Matching a wanted mean nearest-neighbour distance within crystals of space group Pmm2

There are 12 crystals of space group Pmm2 to choose from. We want a mean nearest-neighbour distance of 2.22 Å, with a tolerance of 0.02 Å. VASP 6.6.1 computes one candidate at a time with r2SCAN. We already know the mean atomic mass of every candidate. The table lists these values.

```
candidate    mean atomic mass (u)
CdHgTeS                     118.2
TiWN2                        64.9
Ga2In2As3P                   78.1
MgCuPI                       61.4
TiNbCN                       41.7
Na3Sb                        47.7
K2In2TeSO2                   62.4
IrRu3                       123.9
MgSnP2C2                     38.2
Al3InSb2As2                  73.6
Al3InSb2AsP                  68.1
MgCdHg2Se4                  106.7
```

Earlier results for crystals of space group Pmm2 show a pattern. Those with a higher mean atomic mass mostly have a larger mean nearest-neighbour distance. This guides the choice.

MgSnP2C2 is calculated first. Its mean nearest-neighbour distance is 1.97 Å. The value falls short of the target. We pick a higher mean atomic mass. K2In2TeSO2 has 62.4 u and yields 2.38 Å. Draw a straight line through the last two points. It meets the target near a mean atomic mass of 53.0 u. Na3Sb is closest, at 47.7 u, and yields 3.25 Å. Na3Sb breaks the rule of thumb. Its result moved away from the target. The mean atomic mass does not settle the matter alone. We keep searching. To lower the result, we selected TiNbCN, whose mean atomic mass of 41.7 u was lower, and obtained 2.21 Å. This crystal meets the target of 2.22 Å. The search stops here.